## Volume per atom across crystals of space group P4/nmm: locating a match

One candidate at a time, PBEsol calculations in the unnamed plane-wave code give the volume per atom of 11 crystals of space group P4/nmm until one reaches 16.5 Å³, within 0.2 Å³.

Each candidate comes with a known mean atomic mass, as follows:

```
candidate  mean atomic mass (u)
TaPt                        188
HfInN2                       80
TiVAs                        58
ZrInN2                       59
TaNi                        120
AuRh                        150
FeMo                         76
AlAu                        112
ZnAu                        131
CdCoO2                       51
SrCaF4                       34
```

For crystals of space group P4/nmm, a higher mean atomic mass has mostly come with a larger volume per atom in earlier results, and the choice uses this. A first run on CdCoO2 returns a volume per atom of 11.2 Å³. The last result is below the target, so the search moves to a higher mean atomic mass. TaPt, with 188 u, gives 16.4 Å³. The search ends here, after two runs. This crystal is the one sought.